### Finding the pressure at which ZrAg (P4/nmm) has the desired Drude plasma energy

This search concerns ZrAg (P4/nmm): which pressure brings its Drude plasma energy to 4.85 eV, within 0.02 eV? Each run is a calculation with PBEsol in the unnamed code. The available settings are limited to 0, 3, 6, 9 and 12 GPa, and no runs can be made at other values.

At 0 GPa, the first calculation yields 4.59 eV.

The first value, obtained at the extreme setting, falls short of the target. Only one side is left open, and the next run, with 6 GPa, gives 4.77 eV.

Drawing a straight line through the last two results places the target at about 8.7 GPa. The run is made at 9 GPa, the nearest setting, and gives 4.86 eV.

This agrees with the target of 4.85 eV within the tolerance. The search stops.